Among 9 crystals that contain oxygen, one is sought whose bulk modulus equals 176 GPa within 5 GPa. The candidates are calculated one after the other with r2SCAN+rVV10 in the unnamed code.

The formation energy of each candidate is known from earlier calculations and is listed below.

```
candidate           formation energy (eV/atom)
HfAl2SnO6 (P4/mmm)                     −2.7336
Pb3BPO3 (P6_3/mmc)                     −1.2373
LaBiI2O2 (P4mm)                        −2.2154
Ca2ZrTiO6 (P4/mmm)                     −3.4258
Ba2NbAlO6 (Fm-3m)                      −3.3097
Sc2O3 (R-3c)                           −3.8936
WMoO6 (Pmn2_1)                         −2.1638
MgZnSn2O6 (R3)                         −2.0854
Mg3ZnO4 (P4/mmm)                       −2.6664
```

Among crystals that contain oxygen, the bulk modulus has in earlier results mostly fallen as the formation energy rises, and the search is guided accordingly.

1. Starting with HfAl2SnO6, the calculated bulk modulus is 219 GPa.
2. The result lies above the target. The next choice is therefore LaBiI2O2, whose formation energy of −2.2154 eV/atom is higher. Its result is 34 GPa.
3. A straight line through the last two results puts the target at a formation energy of about −2.6132 eV/atom. Of the crystals left, Mg3ZnO4 comes nearest, with −2.6664 eV/atom. It gives 176 GPa.

The calculation for Mg3ZnO4 gives 176 GPa, which lies within the tolerance. The search therefore ends after three runs.